**The mean nearest-neighbour distance of crystals of space group I4/mmm that contain nickel: a screening for a target value**

The search covers 11 crystals of space group I4/mmm that contain nickel. The target is a mean nearest-neighbour distance of 2.6376 Å with a tolerance of 0.0100 Å, and each candidate is calculated singly with PBEsol in VASP. The mean atomic mass is already known for every candidate. The table below lists it.

```
candidate  mean atomic mass (u)
In2NiF4                    52.0
Zn4NiCu3                   63.9
Fe3Ni2                     57.0
MnNi3                      57.8
Al2Ni2Cu                   47.0
Al6CoNi2                   37.6
MgInNi2                    64.1
Co4NiSi10                  38.4
NiCu3                      62.3
Ni4Ru5                     82.2
ZrNi2Si2                   53.0
```

Earlier results for crystals of space group I4/mmm that contain nickel show that a higher mean atomic mass mostly goes with a larger mean nearest-neighbour distance. This trend guides the choice of candidates. The first candidate is Al6CoNi2. Its mean nearest-neighbour distance comes out as 2.4269 Å. The result is below the target. Moving to a higher mean atomic mass leads to MnNi3, whose mean atomic mass is 57.8 u. The calculation gives 2.4703 Å. This result is too low. A crystal with a higher mean atomic mass is taken next. This is MgInNi2, with a mean atomic mass of 64.1 u, and it gives 2.6405 Å. This crystal meets the target of 2.6376 Å within the tolerance. Three runs were needed in total.